# Selection among crystals of space group I-42m by Debye temperature

The question is which of 11 crystals of space group I-42m has a Debye temperature of 170 K, within 30 K. The Debye temperature is calculated for one candidate at a time with HSE06 in VASP 6.6.1. The table below lists one value per candidate. That value is the volume per atom, taken from earlier calculations.

```
candidate,volume per atom (Å³)
Al4CSN2,12.6
Mg2AlAgSe4,25.5
AlAgHg2Te4,33.0
In2CdSiAs4,26.1
AlCd2AgTe4,33.1
Mg2InAgSe4,27.2
Ga2CdSiAs4,23.4
Al4CN2O,10.8
AlCd2AgSe4,26.8
AlCd2AgS4,23.4
Al4SeCN2,13.1
```

For crystals of space group I-42m, the volume per atom and the Debye temperature tend to move in opposite directions. A larger volume per atom usually means a lower Debye temperature. The search uses this pattern.

The calculation for Al4SeCN2 comes first. Its Debye temperature is 716 K. The value is too high. The search moves to a larger volume per atom. For Mg2InAgSe4, with 27.2 Å³, the result is 211 K. This is above the target. The next candidate should have a larger volume per atom. The choice is AlAgHg2Te4 (33.0 Å³), which gives 166 K. The crystal matches the target within the tolerance. No further candidates are needed.